Calculations with PBEsol in GPAW are used to find the strain along [100] under uniaxial stress at which the volume per atom of Ba3CdF8 (Pm) equals 16.465 Å³ to within 0.010 Å³. Only the settings -1.2, 0, +1.2 and +2.4 % were available for the runs.

At +2.4 %, the first run yields 16.657 Å³. It is known that stretching a crystal usually gives it more volume. With the present value too high, the next run therefore uses 0 %, which yields 16.471 Å³. This is within the tolerance, so the search ends here.